Tuning the lattice parameter a of Co3PtSi2Ge2 (Pm) by pressure

The question addressed here is at which pressure the lattice parameter a of Co3PtSi2Ge2 (Pm) comes to 5.2075 Å within 0.0040 Å. Calculations with PET-MAD-S 1.6 in UPET 0.3.1 provide the answer. Calculations are available only at the settings 0, 3, 6 and 12 GPa.

The opening run is made at 0 GPa and gives 5.2513 Å. It is known that pressure usually shortens the lattice parameters. As the result so far is too high, the search moves to 3 GPa, where the value is 5.2295 Å. A straight line through the last two runs reaches the target at about 6.0 GPa. The nearest available setting is 6 GPa, which gives 5.2092 Å. The result therefore matches the target of 5.2075 Å within the tolerance, and no further runs are needed.